**Dependence of the minimum optical phonon frequency of InWO4 (Cmmm) on biaxial strain in the (001) plane**

The biaxial strain in the (001) plane is varied until the calculated minimum optical phonon frequency of InWO4 (Cmmm) comes within 0.40 cm⁻¹ of 102.44 cm⁻¹. All runs use r2SCAN in the unnamed code. Results may be obtained at 0, +1, +2 and +3 %, but not at intermediate or other settings.

The search begins at 0 %, where the result is 95.62 cm⁻¹. The value from the first run was too low, and that run already used an extreme setting. So the search can only go one way. +2 % comes next and gives 102.24 cm⁻¹. This satisfies the tolerance. In total the search comprised two runs.